For ZrTi3O8 (P-4m2), the biaxial strain in the (001) plane giving a volume per atom of 11.84 Å³ (within 0.02 Å³) is determined by a series of PET-MAD-S 1.6+D3(BJ) runs in UPET. No settings other than -2.4, -1.2, 0, +1.2 and +2.4 % were considered in the runs.

A first run at 0 % gives 12.00 Å³. The result is too high, and stretching a crystal usually gives it more volume. The next setting is therefore -2.4 %, for which 11.83 Å³ is obtained. The target of 11.84 Å³ is met within the tolerance, and the search is stopped. For exactly 11.84 Å³, interpolation between the runs suggests a setting of about -2.26 %.